**A screen of crystals that contain aluminium for a chosen entropy at 298 K**

Using PBEsol in VASP 6.6.1, we calculate the entropy at 298 K of 10 crystals that contain aluminium one by one until a value of 16.9 J/(K·mol of atoms), within 0.7 J/(K·mol of atoms), is found. The mean nearest-neighbour distance of each candidate is known from earlier calculations and is listed in the following table.

| candidate | mean nearest-neighbour distance (Å) |
|---|---|
| Al2InNi3 (P-3m1) | 2.46 |
| AlAgTe2 (I-42d) | 2.66 |
| Al2BAs3 (P3m1) | 2.27 |
| Al3Cu2Ru (P4/mmm) | 2.56 |
| GaAlN2 (P3m1) | 1.91 |
| GaAl3N4 (P-4m2) | 1.90 |
| Al4Rh3Ir (Im-3m) | 2.58 |
| Ti2AlRu (P4/mmm) | 2.68 |
| LiAl2Pt (Heusler) | 2.61 |
| AlGa2AsP2 (I-4m2) | 2.38 |

Earlier results for crystals that contain aluminium show a tendency for the entropy at 298 K to be higher when the mean nearest-neighbour distance is larger. This is used to guide the selection. For AlGa2AsP2, the first candidate, the entropy at 298 K comes out as 26.9 J/(K·mol of atoms). Since the result is too high, the next candidate should have a smaller mean nearest-neighbour distance. We choose GaAlN2, with 1.91 Å, and obtain 13.5 J/(K·mol of atoms). This is too low, so a crystal with a larger mean nearest-neighbour distance comes next: Al2BAs3, whose mean nearest-neighbour distance is 2.27 Å. It gives 25.1 J/(K·mol of atoms). The search ends here without a match for the target of 16.9 J/(K·mol of atoms). The results obtained so far, read alongside the guiding rule, indicate that the wanted crystal should have a mean nearest-neighbour distance between 1.91 Å and 2.27 Å. No candidate that remains untried has a mean nearest-neighbour distance in this interval. Of the crystals computed, GaAlN2 came closest, with a value of 13.5 J/(K·mol of atoms).